In this search, the setting that changes is the strain along [001] under uniaxial stress, and the goal is a Fermi velocity of 7.065 ×10⁵ m/s for AlNi (CsCl type), within 0.005 ×10⁵ m/s. All runs use PBEsol in VASP. Only the following settings can be computed: 0, +1.2, +2.4 and +3.6 %.

Starting at 0 %, the calculation returns 7.079 ×10⁵ m/s. The first run already used a setting at one end of the available range, and its result came out too high. That leaves only settings on one side to try, so the next run uses +1.2 %. It gives 7.056 ×10⁵ m/s. No available setting hits the target. The neighbouring settings 0 % and +1.2 % bracket 7.065 ×10⁵ m/s, yet both results miss it by more than the tolerance allows. The nearest is +1.2 %, which gives 7.056 ×10⁵ m/s, and a linear estimate between them places the target at roughly +0.7 %.